Which of 8 sheets that contain zirconium has a minimum direct gap of 0.774 eV, within 0.030 eV? We calculate the minimum direct gap one candidate at a time with r2SCAN in GPAW 26.7.0.

Earlier calculations give the mean nearest-neighbour distance for each candidate, as the table lists.

| candidate | mean nearest-neighbour distance (Å) |
|---|---|
| Zr2Se3S3 | 2.438 |
| ZrSn2Se3S3 | 2.591 |
| ZrBr2 | 2.763 |
| ZrHfSn2S8 | 2.542 |
| ZrHfSe4 | 2.678 |
| ZrCl2 | 2.623 |
| ZrSe2 | 2.695 |
| ZrI2 | 2.947 |

Among sheets that contain zirconium, a larger mean nearest-neighbour distance mostly goes with a smaller minimum direct gap, according to earlier results. The search uses this to pick candidates.

Our first calculation, for ZrI2, yields a minimum direct gap of 0.633 eV.

Too low. We therefore turn to ZrSe2, whose mean nearest-neighbour distance is smaller at 2.695 Å, and obtain 1.456 eV.

Too high. We therefore turn to ZrBr2, whose mean nearest-neighbour distance is larger at 2.763 Å, and obtain 0.781 eV.

This is the crystal in question, and the search ends after three runs.